## Strain along [0001] under uniaxial stress as a route to a target volume per atom in Zn2TeSe (R3m)

Which strain along [0001] under uniaxial stress gives Zn2TeSe (R3m) a volume per atom of 24.668 Å³, within 0.020 Å³, is determined here by calculations with LDA in CP2K 2026.2. Runs could be performed at 0, +1, +2 and +3 % and at no other settings.

At 0 %, the first run yields 24.559 Å³. The value so far was too low. Since stretching a crystal usually gives it more volume, the next run moved to +2 %, which gave 24.802 Å³. On a straight line through the two latest results, the target falls at about +0.9 %, and the run at +1 %, the nearest available setting, gives 24.681 Å³. That result is within the tolerance, and no further runs were needed.